### Selecting by density among crystals of space group R3m that contain phosphorus

The task is to identify, from 8 crystals of space group R3m that contain phosphorus, a crystal whose density equals 3.953 g/cm³ within 0.070 g/cm³. I proceed candidate by candidate, calculating the density with r2SCAN in VASP.

For each candidate the mean atomic mass is already known. It is listed in the following table.

| candidate | mean atomic mass (u) |
|---|---|
| HgRuP2 | 90.90 |
| MgSnAsP | 62.23 |
| Al5As4P | 46.56 |
| AlIn3Sb2P2 | 84.61 |
| In5Sb2P3 | 91.05 |
| In4As2PN | 81.76 |
| AlTlAsP | 84.31 |
| InCdPS | 72.57 |

In earlier results for crystals of space group R3m that contain phosphorus, the mean atomic mass and the density have mostly risen together, a higher mean atomic mass going with a higher density. I follow this trend in picking the next candidate. The first candidate is In5Sb2P3, with a density of 5.150 g/cm³. As the value is too high, I went on to InCdPS, whose mean atomic mass of 72.57 u is lower. The calculation gives 4.704 g/cm³. Since the value exceeds the target, the next candidate should have a lower mean atomic mass. I chose MgSnAsP (62.23 u) and obtained 3.913 g/cm³. This is the crystal I was looking for, so the search ends here, after three runs.